Biaxial strain in the (001) plane as a control on the in-plane stress of Zn4CdO5 (Cm)

The aim here is to find the biaxial strain in the (001) plane at which Zn4CdO5 (Cm) attains an in-plane stress of -2.057 GPa, to within 0.200 GPa. The in-plane stress is computed with MACE-MPA-0 in MACE. Calculations are available only at the following settings: -1.6, -0.8, +0.8 and +1.6 %.

The search opens with a run at +0.8 %, which gives 0.952 GPa.

The current value is too high, and the physics offers a clear guide here: more stretching needs more tensile stress. Following this, the search turns to -1.6 %, where the value is -1.982 GPa. The value falls within the tolerance, and the search stops here, having used two runs.